The task is to find, among 10 crystals of space group R3m, a crystal with a band gap of 3.640 eV, to within 0.100 eV, calculating one candidate at a time with HSE06 in the unnamed plane-wave code. All crystal structures had been relaxed with PBEsol before these calculations were run. For every candidate the mean atomic mass is already known, and here it is:

```
candidate    mean atomic mass (u)
Si3CO8                       18.7
ZrSnO3                       51.6
AlGaSbP                      62.4
SnPb3Te2Se2                 144.2
Al4GaSb5                     78.6
ZnCdTeSe                     96.1
CdPbTeSe                    131.5
ScZnInO4                     41.3
Ga4SbAsP2                    67.2
InBSbN                       65.3
```

For crystals of space group R3m, earlier results show that the mean atomic mass and the band gap mostly move in opposite directions, with a higher mean atomic mass going along with a smaller band gap, and that guides the search. Beginning with Si3CO8, we get a band gap of 6.915 eV. The value lies above the target. A crystal with a higher mean atomic mass should help, so Al4GaSb5 (78.6 u) is next, giving 1.385 eV. Drawing a straight line through the last two points, the target should sit near a mean atomic mass of 54.2 u. The closest remaining candidate is ZrSnO3, at 51.6 u, which gives 3.686 eV. That matches the target of 3.640 eV, so this is the crystal the search was after.